The task was to find the strain along [110] under uniaxial stress at which the volume per atom of RhRe (P4/mmm) reached 14.48 Å³, within 0.01 Å³. This was determined with PBE calculations in GPAW 26.7.0. The available runs covered -1, 0, +1 and +2 %, and nothing in between or beyond.

The search started at 0 %, which gave 14.38 Å³. Because stretching a crystal usually gives it more volume, and because the value so far was too low, the search continued with +1 %. This run gave 14.43 Å³. A linear estimate from the last two results put the target at about +2.0 %. The run was made at +2 %, the closest setting, and gave 14.49 Å³. The tolerance was met, and the search ended here.